The task is to pick out, from 12 crystals that contain oxygen, a crystal whose band gap is 5.849 eV within 0.100 eV. Each candidate is calculated in turn with HSE06+D3(BJ), using VASP. I should mention that the geometries were relaxed with r2SCAN before these calculations were done.

Here are the candidates with their mean atomic masses, which are known in advance:

```
candidate         structure  mean atomic mass (u)
MgZn6CdO8                Pm                 41.06
GaInO3             P6_3/mmc                 46.51
SrGeO3     cubic perovskite                 41.65
SiGe3O8                Pmm2                 31.16
ZnPbO2               P2_1/m                 76.14
ZnCdO2               Pmc2_1                 52.45
SrSnO3     cubic perovskite                 50.87
Na4SeSO8               F222                 23.64
Zn3CdO4                  Pm                 46.57
ZnCdO2                   Cm                 52.45
SiGe3O8                Pmmm                 31.16
SiGe3O8                Immm                 31.16
```

What helps here is that, for crystals that contain oxygen, earlier results show a higher mean atomic mass mostly going with a smaller band gap. I picked candidates on that basis. Starting with SiGe3O8 (Pmm2), the result was 4.364 eV. Too low, so the search moved to a lower mean atomic mass. The next candidate, Na4SeSO8 with 23.64 u, gave 5.917 eV. That matches the target of 5.849 eV within the tolerance, so this is the crystal I was looking for. It took two runs to find it.